# Search among crystals that contain yttrium for a specified c-axis thermal expansion coefficient at 300 K

For 13 crystals that contain yttrium, the task is to find one whose c-axis thermal expansion coefficient at 300 K equals 6.75 ×10⁻⁶/K within 1.00 ×10⁻⁶/K, by calculating the c-axis thermal expansion coefficient at 300 K of single candidates in UPET 0.3.1 with PET-OMAD-S.

The bulk modulus of each candidate is known from earlier calculations and is listed below.

| candidate | bulk modulus (GPa) |
|---|---|
| YSc2InN4 (R-3m) | 177.12 |
| Y2AsPO8 (I-4m2) | 134.96 |
| YScIn2N4 (R-3m) | 175.87 |
| YSc2N3 (P-3m1) | 187.12 |
| KYO2 (R-3m) | 83.83 |
| Y2ScAlN4 (R-3m) | 184.13 |
| YCuO2 (R-3m) | 123.79 |
| NaYSe2 (R-3m) | 38.35 |
| YScN2 (P3m1) | 139.05 |
| NaYO2 (R-3m) | 84.92 |
| LiYTe2 (R-3m) | 29.77 |
| YAu2 (I4/mmm) | 107.30 |
| Y2O3 (P-3m1) | 147.41 |

The choice of candidates is guided by earlier results for crystals that contain yttrium, in which a higher bulk modulus mostly goes with a smaller c-axis thermal expansion coefficient at 300 K.

Starting with YScN2, a value of -1.73 ×10⁻⁶/K was obtained.

As the last result is too low, YAu2, with a lower bulk modulus (107.30 GPa), was calculated next and gave 12.41 ×10⁻⁶/K.

Joining the last two results by a straight line, the target corresponds to a bulk modulus of approximately 120.01 GPa. The calculation for YCuO2, the nearest remaining candidate at 123.79 GPa, gave 11.81 ×10⁻⁶/K.

Since the value was above the target, Y2AsPO8 was tried next, with a higher bulk modulus of 134.96 GPa. The result was 4.64 ×10⁻⁶/K.

After four runs, the search was concluded. According to the guiding rule and the values computed so far, a suitable crystal would be expected to have a bulk modulus in the range from 123.79 GPa to 134.96 GPa. None of the remaining candidates lies in this range. Of the crystals examined, Y2AsPO8 came closest, with 4.64 ×10⁻⁶/K.